Target: an electron affinity of 3.47 eV, within 0.09 eV. The candidates are 11 films with (110) faces. Their electron affinity is calculated one by one with PBEsol in GPAW 26.7.0. Relaxation of the structures was done first, with PBE.

The band gap of every candidate is known from earlier calculations. It is listed below.

| candidate | crystal structure | film | band gap (eV) |
|---|---|---|---|
| MgGeP2(110) | I-42d | 8.2 Å | 0.985 |
| InSb(110) | – | 9 Å, Sb at the surface | 0.690 |
| BaCl2(110) | fluorite | 15.5 Å | 4.755 |
| In2BiSb(110) | – | 9 Å, Bi at the surface | 0.504 |
| GeO2(110) | rutile | 12.7 Å | 1.120 |
| SiC(110) | zinc blende | 13.9 Å, H-capped | 1.555 |
| BP(110) | zinc blende | 11.3 Å | 0.151 |
| NaAgSe(110) | – | 10 Å, Ag at the surface | 0.483 |
| Ga5Bi2Sb3(110) | – | 11 Å, Bi at the surface | 0.290 |
| Na2HgO2(110) | I4/mmm | 9.8 Å | 1.810 |
| CdTe(110) | – | 9 Å, Te at the surface | 1.323 |

Earlier results for films with (110) faces show a trend. Those with a larger band gap mostly have a smaller electron affinity. This guides the choice. The rule applies only to films with (110) faces.

A first calculation for GeO2(110) gives 6.73 eV. The result is too high. Next comes BaCl2(110), with a larger band gap of 4.755 eV. Its value is 1.42 eV. The result is below the target. So a crystal with a smaller band gap comes next: Na2HgO2(110), at 1.810 eV. It yields 3.05 eV. The value falls short. A smaller band gap should help. CdTe(110) has 1.323 eV and gives 4.01 eV. The last two results suggest, on a straight line, a band gap of about 1.597 eV. The nearest candidate still open is SiC(110) (1.555 eV). Its result is 3.49 eV. With 3.49 eV, SiC(110) is close enough to 3.47 eV. The search ends here.